Question: at which biaxial strain in the (100) plane does the volume per atom of V2Zn3O8 (Cmce) reach 11.591 Å³, within 0.010 Å³? Calculations with SevenNet-0+D3(BJ) in SevenNet are used to answer it. Runs are available only at 0, +0.8, +1.6 and +2.4 %.

A first calculation at 0 % returns 11.425 Å³.

At this stage the value is too low. Given that stretching a crystal usually gives it more volume, +1.6 % is the setting to try. It returns 11.597 Å³.

That is within tolerance of the target, so the search stops here.

An exact value of 11.591 Å³ would correspond to roughly +1.544 %, interpolated between runs.